The aim is to identify, among 14 crystals that contain vanadium, one with a volume per atom of 11.80 Å³ within 0.30 Å³. The candidates are calculated one after the other with WC in SIESTA 5.4.2.

For all candidates the mean atomic mass is known in advance. The values are given in the following table.

```
candidate     structure  mean atomic mass (u)
VCu3Te4           P-43m                 94.00
VFeSb      half-Heusler                 76.18
VNi2               Immm                 56.11
NbVO4              Cmmm                 34.64
NbVC2              R-3m                 41.97
ScVSiGe            P2_1                 49.15
Ba2LaVO6           C2/m                 56.05
HfV3N4            Pm-3m                 48.42
Zr2V3Ni            R-3m                 65.66
VMn           CsCl type                 52.94
NbV3O10            Amm2                 28.98
Hf3VO8             C2/m                 59.53
VSe                Cmcm                 64.96
TiVGe2             Pmm2                 61.02
```

Among crystals that contain vanadium, earlier results indicate that the volume per atom is mostly larger where the mean atomic mass is higher. The candidates are selected with this in mind. As the first candidate, Ba2LaVO6 is taken. Its volume per atom comes out as 14.96 Å³. To lower the result, a crystal with a lower mean atomic mass is required, and NbVC2, with 41.97 u, is selected. It gives 10.00 Å³. From a straight line through the two most recent results, a mean atomic mass of about 47.08 u is expected to meet the target. The next candidate is HfV3N4, whose mean atomic mass of 48.42 u comes closest, and the result is 9.43 Å³. For HfV3N4, the result departs from the target instead of approaching it. The mean atomic mass therefore cannot be the sole guide, and the search goes on. To raise the result, a crystal with a higher mean atomic mass is required, and VMn, with 52.94 u, is selected. It gives 11.52 Å³. Since this value lies within the tolerance, the crystal is identified as the one that was sought, four runs having been made in all.